### A search over crystals that contain silicon for a given band gap

Among 10 crystals that contain silicon, I looked for one with a band gap of 5.86 eV to within 0.10 eV. The calculations were done with LDA in GPAW, one candidate at a time. Before these calculations, the structures had been relaxed with HSE06.

We already know the mean atomic mass of all the candidates. They are listed here:

| candidate | structure | mean atomic mass (u) |
|---|---|---|
| ZnSiN2 | Pna2_1 | 30.37 |
| SrAu2SiS4 | I222 | 79.74 |
| Ag2HgSiTeSe3 | Cm | 101.12 |
| Si2SnO6 | C222 | 30.10 |
| SiO2 | C2/m | 20.03 |
| Au2SiPbS4 | I222 | 94.68 |
| In2CdSiO6 | R-3 | 46.61 |
| Nb2Co2SiGe | P-4m2 | 67.40 |
| ZnSiSbAs | I2_12_12_1 | 72.54 |
| Y2CdSiO6 | R-3 | 41.43 |

For crystals that contain silicon, earlier results suggest that the mean atomic mass and the band gap mostly move in opposite directions: a higher mean atomic mass tends to mean a smaller band gap. I chose the candidates with this in mind.

First came Nb2Co2SiGe. Its band gap came out at 0.91 eV. Too low, so the search moved to a lower mean atomic mass. The next candidate, SiO2 with 20.03 u, gave 5.82 eV. That matches the target of 5.86 eV within the tolerance, so this is the crystal I was looking for. It took two runs to find it.